### Search over pressure for a target volume per atom in CdSiSbN (P3m1)

Objective: a volume per atom of 20.70 Å³ ± 0.02 Å³ for CdSiSbN (P3m1), reached by adjusting the pressure. Method: PBE+D3(BJ), run in Quantum ESPRESSO. Runs can only be made at the following settings: 0, 0.5, 1 and 1.5 GPa.

Starting at 0 GPa, the result is 20.85 Å³. Status: the value is too high. It is known that pressure lowers the volume per atom. Setting 0.5 GPa lies on the side this indicates, and its result is 20.71 Å³. This is within tolerance of the target, and the search ends.